For Nb3WO8 (C2/m), the formation energy is to be brought to -2.4264 eV/atom, within 0.0020 eV/atom, by choice of share of Nb replaced by Ta. Each run is a calculation with PBE in SIESTA. Admissible settings: 0, 33.3, 66.7 and 100 %. No intermediate values can be computed.

A first calculation at 33.3 % returns -2.4076 eV/atom.

The value is too high, and the direction is not yet known. A second run at 100 % gives -2.4321 eV/atom.

The target is enclosed by the runs at 33.3 % and 100 %. At 66.7 %, between them, the value is -2.4265 eV/atom.

The tolerance is met, so no further run is needed.